# Locating the pressure at which Mg2Sn (antifluorite) reaches a target mean nearest-neighbour distance

Using PBE in GPAW 26.7.0, we look for the pressure at which the mean nearest-neighbour distance of Mg2Sn (antifluorite) equals 2.8822 Å to within 0.0030 Å. Only the settings 0, 1, 2 and 3 GPa can be computed, and the search is restricted to these values.

The search begins at 1 GPa, with a result of 2.9229 Å. The result so far is too high, and pressure usually brings the atoms closer together. On that basis the search continues with 2 GPa, which returns 2.9025 Å. Following a straight line through the last two runs leads to roughly 3.0 GPa. The closest available setting, 3 GPa, yields 2.8838 Å. This is within the tolerance, so the search ends here.